The search determines the pressure at which the Fermi velocity of NiSi (Pmmn) reaches 5.87 ×10⁵ m/s to within 0.01 ×10⁵ m/s, using PBE calculations in FLEUR. The computed data cover only the settings 0, 4, 8 and 12 GPa.

Initially, at 0 GPa, the value is 5.74 ×10⁵ m/s. A value below the target at the outermost setting leaves settings on one side only. The next, 4 GPa, yields 5.80 ×10⁵ m/s. By a straight line through the two latest runs, the target lies at about 8.7 GPa, so 8 GPa is next, giving 5.87 ×10⁵ m/s. The target of 5.87 ×10⁵ m/s is thus met within the tolerance.